Search over pressure for Ta (bcc): the lattice parameter a should come to 3.21 Å within 0.01 Å. Calculations: PBEsol, VASP. Calculations can be done at 0, 4, 8, 12 and 16 GPa only.

At 0 GPa the calculation gives 3.28 Å.

The value so far is too high. Since pressure usually shortens the lattice parameters, the next setting is 4 GPa, which gives 3.26 Å.

Continuing in the same direction to 12 GPa gives 3.23 Å.

On a straight line through the last two runs, the target falls at about 17.3 GPa. The run at 16 GPa, closest to that, gives 3.21 Å.

This is within the tolerance, so the search ends.

The table gives every run in the order it was carried out.

```
pressure (GPa)  a (Å)
0                3.28
4                3.26
12               3.23
16               3.21
```